We used Quantum ESPRESSO 7.5 with LDA to work out which biaxial strain in the (001) plane gave BaTiO3 (P4mm) a minimum direct gap of 2.145 eV, allowing 0.020 eV either way. All the crystal structures had been relaxed beforehand with PBEsol, and those were the structures the calculations used. Only the settings -1.5, -0.75, 0, +0.75 and +1.5 % are admissible for the calculations.

We started at +0.75 % and got 2.062 eV. Since the result was too low and one run said nothing about the direction, the next run went at -0.75 %. It came out at 2.232 eV. The linear estimate from the last two runs put the target at about +0.02 %, so we went to 0 %, the nearest available setting. That gave 2.143 eV. This result was close enough to the target of 2.145 eV, and the search ended after three runs.

For reference, this is every run we made, listed in the order we made them.

```
strain (%)  minimum direct gap (eV)
0.75                          2.062
-0.75                         2.232
0                             2.143
```